Which of the crystals that contain lithium has the wanted density

The task: among 10 crystals that contain lithium, find one with a density of 4.2 g/cm³, give or take 0.2 g/cm³. Each candidate is calculated separately with PET-OMat-S+D3(BJ), using UPET. To guide the choice, we use the mean atomic mass, which is known for all candidates:

| candidate | mean atomic mass (u) |
|---|---|
| LiAlI4 (I4_1md) | 90.3 |
| KLiSe (P4/nmm) | 41.7 |
| LiTaO3 (R-3c) | 47.2 |
| LiMg6CrO8 (P4/mmm) | 20.8 |
| LiGeBS4 (I-4) | 31.2 |
| NaLiNb2Br12 (Pc) | 73.4 |
| BaLiBi (P-62m) | 117.8 |
| LiTa2AgO6 (Cmmm) | 57.3 |
| LiSiNO (Pca2_1) | 16.3 |
| Li6HS2Cl (C2) | 14.2 |

To choose the next candidate, we use a trend from earlier results for crystals that contain lithium: where the mean atomic mass is higher, the density is mostly higher too. First up is BaLiBi, with a result of 6.0 g/cm³. Since the result exceeds the target, the next candidate has a lower mean atomic mass. This is NaLiNb2Br12 (73.4 u), which gives 4.2 g/cm³. This crystal fits the target, and the search is done.